# Search among crystals of space group P2/m for a target formation energy

Task: find which of 15 crystals of space group P2/m has a formation energy of -2.514 eV/atom, within 0.100 eV/atom. The formation energy is calculated for one candidate at a time with PBEsol in CP2K.

Values of mean atomic mass, available for all candidates, are given in the following table.

```
candidate   mean atomic mass (u)
PdPtTe2S2                 103.47
PdSnTe2S2                  90.74
NiIrRu2Si8                 56.48
AuBiTe4                   152.72
VPdTe2S2                   79.45
BaSrAs4O12                 39.81
Sc2AlInN4                  35.97
BaSrP4O12                  30.05
BaSrSb4O12                 50.22
Nb3Ag                      96.65
BaSrBi4O12                 69.60
MgCuHBr2                   49.73
Pb4TeSeSO                 135.43
HfCrCuSe4                  87.13
BaSrNb4O12                 43.81
```

In earlier results for crystals of space group P2/m, mean atomic masses and formation energies mostly moved in the same direction: a higher mean atomic mass, a higher formation energy. This trend guides the selection here.

1. Run 1: NiIrRu2Si8, -0.374 eV/atom.
2. This is too high, so a crystal with a lower mean atomic mass is next: BaSrP4O12, with 30.05 u. It gives -2.461 eV/atom.

That matches the target of -2.514 eV/atom, so this crystal is the one sought. The search is complete after two runs.